Using PBE in FLEUR MaX-R8.1, I look for the pressure at which the band gap of GaInP2 (R3m) equals 0.818 eV, within 0.006 eV. I took crystal structures that had already been relaxed with PBEsol. I can only run the calculations at 0, 0.5, 1 and 1.5 GPa, so the answer must be picked from these settings.

I start at 1.5 GPa and get 0.830 eV.

Too high on the first run, at a setting that cannot be pushed further: so the remaining candidates all lie on one side. The next run uses 1 GPa and gives 0.801 eV. The search ends without a match. The target of 0.818 eV lies between the results for 1 GPa and 1.5 GPa, which are neighbours, yet both miss the tolerance. I report 1.5 GPa as the closest, with 0.830 eV. Interpolating linearly between the two gives about 1.29 GPa.